Target minimum direct gap: 0.751 eV, within 0.080 eV. Candidates: 13 crystals of three elements. Calculated one by one, LDA, VASP. Before these runs, all structures were relaxed with rev-vdW-DF2. Mean atomic mass is already known for every candidate. Listed below.

```
candidate,mean atomic mass (u)
GeSnS3 (P2_1/c),57.5
Sc2Ge2Se5 (P-3m1),70.0
GeSnSe2 (P2_1/m),87.3
Ge2SeS (Pmc2_1),64.1
Al3B5N8 (Pmm2),15.4
PbBrF (P4/nmm),102.0
Ge2Sb2Te5 (P-3m1),114.1
Ge2TeSe (P2_1/m),88.0
MoTeSe (P3m1),100.8
GaAlN2 (Pmma),31.2
WMo3Se8 (Pmm2),92.0
W2Te3Se (P-6m2),138.2
Ge2SeS (Pmn2_1),64.1
```

Among crystals of three elements, earlier results link a higher mean atomic mass to a smaller minimum direct gap in most cases. The choice follows this. First calculation, GeSnS3: 1.469 eV. The value is too high. With a higher mean atomic mass of 88.0 u, Ge2TeSe is next and gives 0.316 eV. From the last two results, a straight line points to a mean atomic mass of about 76.5 u. Ran Sc2Ge2Se5 (70.0 u): 0.714 eV. The crystal we looked for is found. The search ends.